## Dependence of the bulk modulus of ZnO (zinc blende) on the biaxial strain in the (111) plane

At what biaxial strain in the (111) plane does the bulk modulus of ZnO (zinc blende) come to 162 GPa, within 1 GPa? To find out, calculations were run with PBEsol in Quantum ESPRESSO. Calculations are available only at the settings -3, -2, -1 and 0 %.

At 0 %, the first calculation yields 147 GPa. The result of the first run, made at an end of the range, is too low. Only settings on one side are left, and -2 % comes next, giving 160 GPa. The last run came closer but fell short, so the setting is moved further, to -3 %. This gives 166 GPa. Between the neighbouring settings -3 % and -2 %, the result passes the target of 162 GPa, but neither setting gives a value within the tolerance. The closest result, 160 GPa, belongs to -2 %. A linear estimate between the two puts the target at about -2.3 %.